## Which of the films with (010) faces has the wanted ionisation energy

The aim is to find, among 9 films with (010) faces, one whose ionisation energy is 6.647 eV within 0.100 eV. Candidates are done one at a time, with vdW-DF-cx in SIESTA 5.4.2. The crystal structures used here were relaxed beforehand with PBE. The table below gives the band gap of each candidate, taken from earlier calculations.

```
candidate       crystal structure    film  band gap (eV)
MgZn4CdO6(010)                 Cm  15.1 Å          1.234
Ta2O5(010)                   Cmmm  13.1 Å          0.817
Si2N2O(010)                Cmc2_1   8.3 Å          2.865
Cd5Se2S3(010)                  Cm   6.4 Å          1.781
Sc5InN6(010)                 Cmmm  20.5 Å          0.336
TaAlN2O(010)                   Cc   9.2 Å          1.400
RbKLa2Te4(010)               C2/m   7.1 Å          1.137
GaIn3Sb4(010)                  Cm   9.2 Å          0.712
Ga2SbAs(010)               Pmc2_1   7.3 Å          0.445
```

Earlier results on films with (010) faces give a trend. Where the band gap is larger, the ionisation energy is mostly higher. The choice of candidate follows it.

The search starts with Ta2O5(010), whose ionisation energy is 5.527 eV.

This is below the target. A candidate with a larger band gap is needed, and Cd5Se2S3(010) (1.781 eV) is chosen. It gives 5.731 eV.

The result is below the target, so a crystal with a larger band gap comes next. This is Si2N2O(010), with 2.865 eV. Its result is 6.605 eV.

This is the crystal sought. The search took three runs.